Goal: one of 15 crystals of space group R3m that contain oxygen with a formation energy of -3.0409 eV/atom, within 0.0900 eV/atom. Candidates are calculated singly with PBEsol in CP2K 2026.2.

Earlier calculations provide the mean nearest-neighbour distance for all candidates, as follows.

```
candidate    mean nearest-neighbour distance (Å)
CdAl2O4                                     1.92
ZrNbPb2O6                                   2.20
KGeAsO                                      2.12
Ga2CdO4                                     1.97
BaSrTi2O6                                   2.06
SrZrHfPbO6                                  2.15
ZrHfPb2O6                                   2.13
BaSrHf2O6                                   2.23
Sc2CdO4                                     2.06
KNO3                                        1.57
KNbO3                                       2.08
Sr2ZrHfO6                                   2.18
KPO3                                        1.74
MgZnO2                                      1.98
MgAlGa3CdO8                                 1.98
```

For crystals of space group R3m that contain oxygen, earlier results link a larger mean nearest-neighbour distance to a lower value of formation energy in most cases. I pick candidates with this in mind.

The first candidate is Ga2CdO4, with a formation energy of -1.6232 eV/atom. The result is above the target. Next is BaSrHf2O6, with a larger mean nearest-neighbour distance of 2.23 Å, which gives -3.5248 eV/atom. A linear estimate from the last two results gives a mean nearest-neighbour distance of roughly 2.16 Å. The closest remaining candidate is SrZrHfPbO6 (2.15 Å), which yields -3.0229 eV/atom. The result lies within the tolerance, so this crystal is the one sought.